# Screening films that contain titanium for a target density of states near the Fermi level

Calculations with PBEsol in VASP were made one candidate at a time to find which of 10 films that contain titanium had a density of states near the Fermi level of 0.63 states/eV per atom, with a tolerance of 0.05 states/eV per atom. The table below lists the mean nearest-neighbour distance of the candidates, taken from earlier calculations.

| candidate | crystal structure | film | mean nearest-neighbour distance (Å) |
|---|---|---|---|
| TiVSi2(010) | Cmmm | 4.2 Å | 2.5138 |
| Ti2CN(010) | Pmmn | 4.2 Å | 2.0553 |
| Ti4CuAg(110) | P4/mmm | 8.2 Å | 2.6498 |
| TiW(100) | Cmmm | 6.3 Å | 2.6171 |
| Zr3Ti(10-10) | – | 11 Å, Ti at the surface | 3.0022 |
| Ti2Al2CN(010) | Imm2 | 8.3 Å | 2.0165 |
| HfTiSi2(010) | Pmn2_1 | 13.3 Å | 2.4888 |
| TiPtSi2(100) | Pmn2_1 | 8.1 Å | 2.4939 |
| Ti5VC6(010) | C2/m | 9.0 Å | 2.0421 |
| Ti3CN2(010) | Cmmm | 19.1 Å | 2.0812 |

In choosing among the candidates, use was made of earlier results for films that contain titanium: those with a larger mean nearest-neighbour distance had mostly shown a higher density of states near the Fermi level. The first crystal calculated was TiPtSi2(100). Its density of states near the Fermi level came out at 0.49 states/eV per atom. The value lay below the target. The next candidate therefore had a larger mean nearest-neighbour distance: TiW(100), with 2.6171 Å, which gave 1.75 states/eV per atom. A straight line through the two most recent results met the target at a mean nearest-neighbour distance of about 2.5076 Å. Since TiVSi2(010) came nearest with 2.5138 Å, it was taken next and gave 0.82 states/eV per atom. The search ended without a match. Taken together with the rule that had guided it, the results indicated that the desired crystal would have its mean nearest-neighbour distance between 2.4939 Å and 2.5138 Å, yet none of the candidates still untried fell within that range. The nearest value obtained was that of TiPtSi2(100), at 0.49 states/eV per atom.